**Adjusting biaxial strain in the (001) plane to reach a target density for CuInS2 (I-42d)**

This section describes a search for the biaxial strain in the (001) plane at which the calculated density of CuInS2 (I-42d) equals 4.580 g/cm³ within 0.005 g/cm³. All runs used HSE06 as implemented in the unnamed code. Runs are available at 0, +1, +2 and +3 % and at no other settings.

At 0 %, the calculated value is 4.674 g/cm³. The current value is too high. As stretching a crystal usually lowers its density, the appropriate next setting is +2 %, and this yields 4.609 g/cm³. A straight line through the last two runs reaches the target at about +2.9 %. The nearest available setting is +3 %, which gives 4.580 g/cm³. As this falls within the tolerance, the search stops, having taken three runs in total.